At which strain along [001] under uniaxial stress does the volume per atom of AlInP2 (P-4m2) reach 22.346 Å³, within 0.007 Å³? We answer this with revPBE+D3(BJ) calculations in Quantum ESPRESSO. Calculations are available only at -1, -0.5, 0, +0.5 and +1 %.

At 0 %, the result is 22.283 Å³. Because stretching a crystal usually gives it more volume, a value that is too low points to +1 %. It gives 22.348 Å³.

This is within tolerance of the target, and no further runs are needed. By interpolation, the value 22.346 Å³ itself corresponds to about +0.969 %.